The static permittivity of LiAlO2 (R-3m) as a function of biaxial strain in the (0001) plane, with a search for a target value

At which biaxial strain in the (0001) plane does the static permittivity of LiAlO2 (R-3m) reach 13.4, within 0.2? I answer this with PBEsol calculations in the unnamed code. Runs were possible only at -2.4, -1.2, 0, +1.2 and +2.4 %, so the answer is limited to these settings.

Starting at 0 %, I get 11.6. As the value is too low and one run leaves the direction open, my second run is at -1.2 %, with 10.9. A straight line through the last two runs reaches the target at about +3.1 %. The nearest available setting is +2.4 %, which gives 13.4. This falls within the tolerance, so I ended the search.